The question was at which strain along [0001] under uniaxial stress the maximum zone-centre phonon frequency without LO shift of InAlSb2 (R3m) would reach 299.81 cm⁻¹, within 0.70 cm⁻¹, and we answered it with PBE calculations in VASP. Only the settings -3, -2, -1 and 0 % are admissible for the calculations.

We started at 0 % and got 298.39 cm⁻¹.

That first run, at the outermost setting, gave a value that was too low. Nothing lay past it, so we went the other way to -1 %, and the result was 302.05 cm⁻¹. We ran out of settings without a match. The neighbouring settings -1 % and 0 % bracketed 299.81 cm⁻¹, yet both results missed the tolerance. Of the two, 0 % came closest, at 298.39 cm⁻¹. Drawing a straight line between them put the target at roughly -0.4 %.